The question is at which strain along [1-100] under uniaxial stress the density of WMo3Te2Se6 (P3m1) reaches 7.771 g/cm³, within 0.009 g/cm³, and rev-vdW-DF2 calculations in VASP are used to find it. The choice is restricted to -2, -1, 0, +1 and +2 %, since those are the only settings at which runs can be made.

Starting at +1 %, the calculation yields 7.628 g/cm³. At this point the result is too low. We know that stretching a crystal usually lowers its density, so the search moves to -1 %, and that run gives 7.719 g/cm³. Following a linear estimate based on the last two runs, the target lies near -2.1 %. The nearest available choice, -2 %, gives 7.765 g/cm³. That is within the tolerance of the target, so the search stops here.